Crystals of space group R-3m that contain bromine screened for a target formation energy

Among 13 crystals of space group R-3m that contain bromine, one with a formation energy of −1.61 eV/atom to within 0.06 eV/atom was sought. Candidates were calculated one at a time with PBEsol in GPAW. The mean nearest-neighbour distance of each candidate, known from earlier calculations, is listed in the following table.

| candidate | mean nearest-neighbour distance (Å) |
|---|---|
| Ba2PBr | 3.24 |
| K2BrCl | 3.16 |
| Cs4GeSnBr12 | 2.83 |
| Tl2BrCl | 3.19 |
| Ga2SbBr | 2.86 |
| Ca2BrN | 2.59 |
| Sr2BrN | 2.76 |
| Cs2Pb2Br3Cl3 | 3.09 |
| Sr2AsBr | 3.11 |
| Fe2PBr | 2.33 |
| InCuBr4 | 2.37 |
| NaAgBr2 | 2.88 |
| Fe2SbBr | 2.65 |

The choice of candidates was guided by earlier results for crystals of space group R-3m that contain bromine, in which those with a larger mean nearest-neighbour distance mostly show a lower formation energy.

To begin, Cs2Pb2Br3Cl3 is taken, giving a formation energy of −1.48 eV/atom. The value lies above the target. The search therefore moves to K2BrCl, whose mean nearest-neighbour distance of 3.16 Å is larger, and obtains −1.93 eV/atom. The linear estimate based on the last two results is a mean nearest-neighbour distance of about 3.11 Å. Of the candidates not yet calculated, Sr2AsBr (3.11 Å) lies nearest and yields −1.64 eV/atom. This crystal is therefore the one sought, and the search ends here.